The share of Se replaced by S at which the mean nearest-neighbour distance of PtSe2 (CdI2 type) reaches 2.4794 Å, within 0.0100 Å, is determined from r2SCAN+D3(BJ) calculations performed with VASP. The accessible settings were limited to 0, 25, 50, 75 and 100 %, and no intermediate values were considered.

The search is started at 0 %, where 2.5143 Å is obtained. The value from the first run at an extreme setting was found to be too high, which left settings on one side only. 50 % was taken next and gave 2.4411 Å. From a straight line through the two most recent results, the target is expected at about 24 %. At 25 %, the nearest available setting, 2.4590 Å is obtained. No setting meets the tolerance. The neighbouring settings 0 % and 25 % give results either side of the target of 2.4794 Å, but neither lies close enough. The nearer is 25 %, with 2.4590 Å, and a straight line between the two results reaches 2.4794 Å at about 16 %.

All runs described above are listed in the table below in the order in which they were performed.

```
share replaced (%)  mean nearest-neighbour distance (Å)
0                                                2.5143
50                                               2.4411
25                                               2.4590
```